**Adjustment of the transverse speed of sound of SrGaSiH (P3m1) through the biaxial strain in the (0001) plane**

Runs at different values of the biaxial strain in the (0001) plane were performed with PBEsol in Quantum ESPRESSO in order to bring the transverse speed of sound of SrGaSiH (P3m1) to 3.22 km/s, within 0.01 km/s. The set of settings for which runs are possible is limited to 0, +1.2, +2.4 and +3.6 %.

The first calculation, at 0 %, gives 3.25 km/s. Since the value at the extreme setting used first was too high, the search was continued on the only remaining side, with +2.4 %. A value of 3.18 km/s was obtained. A linear estimate from the last two runs places the target at about +1.0 %. The calculation is therefore performed at +1.2 %, the closest available setting, and yields 3.22 km/s. The result therefore agrees with the target of 3.22 km/s within the tolerance, so no further runs were made. In total, three runs were required.